# Memo: effective electron mass requirement and candidate selection among crystals that contain zinc

Question: which of 13 crystals that contain zinc has an effective electron mass of 0.77 mₑ, within 0.03 mₑ? The effective electron mass is calculated for one candidate at a time with PBE in GPAW 26.7.0. Below are the candidates with their minimum direct gap, obtained in earlier calculations.

```
candidate   structure  minimum direct gap (eV)
ZnCd2Te2Se       P3m1                     0.40
Zn3CdTe4         Amm2                     0.83
ZnPdO2           Pmna                     1.16
ZnGa2Te4          I-4                     1.04
HfZnIn2O6         R-3                     2.30
ZnCdSn4O6          Cm                     1.44
MgZnSe2          R-3m                     0.64
Zn5HgS6          P3m1                     0.91
Na3YZnSe4       P-43m                     1.62
MgZn2HgS4        P3m1                     0.97
ZnPbSe2          P3m1                     1.33
Zn2PbSeS2        P3m1                     0.90
ZnPbS2            R3m                     1.65
```

For crystals that contain zinc, earlier results link a larger minimum direct gap to a larger effective electron mass in most cases. The choice of candidates follows that trend. Run 1: MgZnSe2, with 0.22 mₑ. That is too low, so a crystal with a larger minimum direct gap is next: ZnCdSn4O6, with a minimum direct gap of 1.44 eV. It gives 0.79 mₑ. Since this crystal fits, the search stops after two runs.